Which of 13 films that contain cadmium has an ionisation energy of 6.115 eV within 0.050 eV? Candidates calculated in turn with PBEsol using VASP 6.6.1.

From earlier calculations, mean nearest-neighbour distance is already available for each candidate:

```
candidate,crystal structure,film,mean nearest-neighbour distance (Å)
TaVCdO6(010),Cm,7.4 Å,1.83
MgCdAsCl(11-20),P3m1,6.6 Å,2.49
CdSe(11-20),wurtzite,4.3 Å,2.56
Zn2Cd2SeS3(11-20),–,"8 Å, Se at the surface",2.35
MgZnCd2S4(010),Cm,8.0 Å,2.36
CdS(110),zinc blende,18.6 Å,2.50
Cd2Pb3Te2S3(11-20),R3m,4.2 Å,2.66
Zn2CdSeS2(100),Imm2,7.9 Å,2.34
ZnCdTe2(110),–,"9 Å, Te at the surface",2.64
Zn4CdSe5(100),I-4m2,4.0 Å,2.39
Mg2Cd2HgS5(11-20),R3m,4.1 Å,2.41
BaCdTe2(110),–,"10 Å, Cd at the surface",3.06
Zn3CdO4(010),Cm,8.3 Å,1.95
```

Among films that contain cadmium, those with a larger mean nearest-neighbour distance have mostly had a lower ionisation energy in earlier results, so the search uses mean nearest-neighbour distance as a guide.

Run 1, Zn4CdSe5(100): ionisation energy 5.648 eV. Below target, so smaller mean nearest-neighbour distance next: Zn3CdO4(010), mean nearest-neighbour distance 1.95 Å, gives 5.919 eV. This is too low, so the next candidate has a smaller mean nearest-neighbour distance: TaVCdO6(010), with 1.83 Å. It gives 6.816 eV. After three runs, the search ends here. Judging by the results to date and the rule used to choose candidates, the mean nearest-neighbour distance of the wanted crystal should lie between 1.83 Å and 1.95 Å, but no remaining candidate has a mean nearest-neighbour distance in that interval. The nearest was Zn3CdO4(010), with 5.919 eV.